We ask which of 10 crystals that contain tin has a density of states near the Fermi level of 0.31 states/eV per atom, within 0.01 states/eV per atom, and calculate the density of states near the Fermi level one candidate at a time with PBE+D3(BJ) in GPAW 26.7.0. Earlier calculations give the volume per atom of each candidate, as the table lists.

| candidate | structure | volume per atom (Å³) |
|---|---|---|
| In4Au3Sn | P4mm | 21.8 |
| PtSnTe4 | P-3m1 | 26.9 |
| Ta2SnS6 | C2/m | 19.8 |
| NbSnS4 | P2/m | 21.0 |
| SnP | rock salt | 20.9 |
| WSnSe3S | P3m1 | 21.5 |
| ZrSnAs2I2 | P2/m | 29.6 |
| PtSn2 | I4/mmm | 21.4 |
| SnTeS | P3m1 | 26.1 |
| TiSnTe4 | P3m1 | 28.3 |

The search draws on earlier results for crystals that contain tin, in which the density of states near the Fermi level is mostly higher where the volume per atom is larger. For TiSnTe4, the first candidate, we obtain a density of states near the Fermi level of 0.57 states/eV per atom. Since the value lies above the target, we choose a smaller volume per atom and calculate Ta2SnS6 (19.8 Å³), which gives 0.22 states/eV per atom. A linear estimate from the last two results suggests a volume per atom of about 22.0 Å³. Among those left, In4Au3Sn is closest with 21.8 Å³. Its result is 0.42 states/eV per atom. A linear estimate from the last two results suggests a volume per atom of about 20.7 Å³. Among those left, SnP is nearest, at 20.9 Å³. Its result is 0.32 states/eV per atom. With this result the search finds its crystal and stops after four runs.